# Searching among films with (11-20) faces for a crystal with a chosen surface energy

Which of 9 films with (11-20) faces has a surface energy of 2.720 J/m², to within 0.100 J/m²? The surface energy is calculated for one candidate after another with PET-OMAD-S in UPET 0.3.1. Earlier calculations already provide mean nearest-neighbour distance for all candidates, summarised in this table.

\begin{tabular}{lrrr}
\hline
candidate & crystal structure & film & mean nearest-neighbour distance (Å) \\
\hline
TiAl(11-20) & WC type & 4.3 Å & 2.68 \\
ZnSiSb2(11-20) & R3m & 4.3 Å & 2.52 \\
NbC(11-20) & P6\_3/mmc & 4.7 Å & 2.14 \\
SnPbTeSe(11-20) & R3m & 4.4 Å & 2.81 \\
Li2CdGe2Sn(11-20) & R3m & 6.7 Å & 2.68 \\
Mg3ZnS4(11-20) & R-3m & 7.3 Å & 2.39 \\
AlGaBiAs(11-20) & R3m & 6.5 Å & 2.53 \\
PdBi(11-20) & NiAs type & 13.0 Å & 2.77 \\
MgHgTe2(11-20) & R3m & 4.6 Å & 2.73 \\
\hline
\end{tabular}

Guiding the choice is a rule from earlier results for films with (11-20) faces: as mean nearest-neighbour distance rises, surface energy mostly falls. Starting with ZnSiSb2(11-20), the calculation gives 0.456 J/m². Since the result is too low, NbC(11-20) is chosen next for its smaller mean nearest-neighbour distance of 2.14 Å, and it gives 3.194 J/m². Too high. Next is Mg3ZnS4(11-20), whose mean nearest-neighbour distance of 2.39 Å is larger, with a result of 0.787 J/m². Closest so far is NbC(11-20), at 3.194 J/m². Based on the results and the search rule, the wanted mean nearest-neighbour distance lies between 2.14 Å and 2.39 Å, but none of the candidates still untried falls there. The search is therefore closed without a match.